# Reaching a target strain normal to the plane in PtO2 (Pnnm) by varying the biaxial strain in the (001) plane

Which biaxial strain in the (001) plane gives PtO2 (Pnnm) a strain normal to the plane of 1.276 %, within 0.200 %? We find out by calculation with PBE in CP2K. Runs are available only at -2.4, -1.2, +1.2 and +2.4 %.

At +2.4 %, the first run yields -1.534 %. At this point the value is too low. A known fact helps here: a crystal that is stretched in a plane usually gets thinner across it. It points the search toward -1.2 %. The value for -1.2 % is 0.802 %. Draw a straight line through the last two results. It meets the target near -1.9 %. We run the nearest setting, -2.4 %, and get 1.620 %. No available setting meets the target of 1.276 %. The neighbours -2.4 % and -1.2 % bracket it. Both results miss by more than the tolerance. The nearer one is -2.4 %, at 1.620 %. Between the two, a straight line crosses the target near -1.9 %.